Calculations with PBEsol in VASP were run to find the biaxial strain in the (001) plane that brings the mean nearest-neighbour distance of InTe (rock salt) to 3.04 Å, within 0.01 Å. For this search, the permitted settings are -3.6, -2.4, -1.2 and 0 % and no others.

Starting at 0 %, the calculation yields 3.08 Å.

Because stretching a crystal usually moves its atoms apart, a value that is too high calls for a move toward -1.2 %. The run there gives 3.04 Å.

With this, the search is complete after two runs.